This search goes through 9 crystals of space group P3m1 to find one with a Debye temperature of 222.8 K, within 10.0 K. The Debye temperature is calculated with PBE in VASP 6.6.1, one candidate at a time.

Before starting, here is the mean atomic mass of each candidate, which is already known.

```
candidate  mean atomic mass (u)
Zn4TeSeS2                    67
Cd4TeSeS2                    90
AlNiCu2                      53
Hg4TeSeS2                   134
LaLuSO2                      76
AlGaB2N4                     22
MgZn2HgO4                    52
YAlN2                        36
BaCd2TeC                    100
```

Since earlier results for crystals of space group P3m1 show that a higher mean atomic mass mostly comes with a lower Debye temperature, the mean atomic mass gives us a hint about where to look.

1. To start, we calculate Cd4TeSeS2 and obtain 181.7 K.
2. Because the result is too low, we choose Zn4TeSeS2, whose mean atomic mass of 67 u is lower. Its result is 278.3 K.
3. Using a straight line through the two latest results, the estimate is a mean atomic mass of about 80 u. Of the candidates left, LaLuSO2 (76 u) is closest, and its result is 199.8 K.

After three runs, it is time to take stock. The rule behind the search, together with the results we have, places the wanted mean atomic mass between 67 u and 76 u. No candidate that is still untried lies in that range. Of everything computed, LaLuSO2 came nearest, at 199.8 K.